# Pressure as a handle on the volume per atom of TiH2 (fluorite)

What we want is the pressure at which TiH2 (fluorite) has a volume per atom of 6.76 Å³, give or take 0.01 Å³. To find it, we run PET-OMAD-S calculations in UPET. Here the choice is fixed in advance: a run is possible at 0, 2, 4 and 6 GPa and at no other setting.

At 0 GPa, the first calculation comes out at 6.98 Å³. So far the result is too high. We know that pressure lowers the volume per atom. That points us to 2 GPa, which comes out at 6.86 Å³.

Drawing a straight line through these two points, the target falls at roughly 3.7 GPa. We go to 4 GPa, the closest setting we can use, and get 6.77 Å³. Close enough to 6.76 Å³, and the search ends after three runs.